## Strain along [0001] under uniaxial stress as a handle on the minimum direct gap of ZnCdSeS (P3m1)

At which strain along [0001] under uniaxial stress does the minimum direct gap of ZnCdSeS (P3m1) reach 0.361 eV, to within 0.010 eV? We answer this with PBEsol calculations in GPAW 26.7.0. Keep in mind that runs can be done only at 0, +1.2, +2.4 and +3.6 %.

Our first run is at 0 %. It yields 0.591 eV. Since the first run already used a setting at the edge of the range and gave too high a value, only one direction is left. The run with +2.4 % gives 0.450 eV. A linear estimate from the last two runs puts the target near +3.9 %. We run at +3.6 %, the closest setting available, and get 0.368 eV. That is close enough to the target of 0.361 eV, and the search stops.